At which pressure does the volume per atom of CsYO2 (P6_3/mmc) come to 16.885 Å³, within 0.050 Å³? This is determined by calculations with PBEsol in VASP 6.6.1. No settings other than 0, 1.5, 3, 4.5 and 6 GPa can be run.

Starting at 4.5 GPa, the result is 17.140 Å³. The result so far is too high, and pressure lowers the volume per atom. On that basis the search continues with 6 GPa, which returns 16.909 Å³. That meets the target of 16.885 Å³ within the set tolerance, so no further runs are needed.